Crystals with the rock-salt structure that contain carbon with a target Debye temperature: a computational search

To identify which of 11 crystals with the rock-salt structure that contain carbon has a Debye temperature of 515.32 K within 20.00 K, we compute the Debye temperature of individual candidates sequentially with PET-MAD-S 1.6 in UPET.

The candidates and their known mean atomic mass are listed as follows.

| candidate | mean atomic mass (u) |
|---|---|
| WC | 97.93 |
| NbC | 52.46 |
| VC | 31.48 |
| TaC | 96.48 |
| HfC | 95.25 |
| TiC | 29.94 |
| ZrC | 51.62 |
| ScC | 28.48 |
| SnC | 65.36 |
| InC | 63.42 |
| SiC | 20.05 |

Earlier results for crystals with the rock-salt structure that contain carbon show that those with a higher mean atomic mass mostly have a lower Debye temperature. This tendency guides the choice of candidates.

1. Calculation of the Debye temperature of SiC, the first candidate, gives 1273.70 K.
2. This result is too high, so a crystal with a higher mean atomic mass is chosen next: WC, with a mean atomic mass of 97.93 u. It gives 432.58 K.
3. Drawing a straight line through the last two points, the target corresponds to a mean atomic mass near 90.27 u. Of those left, HfC is closest at 95.25 u, and its result is 527.96 K.

Its result meets the target of 515.32 K, so this is the crystal that was looked for.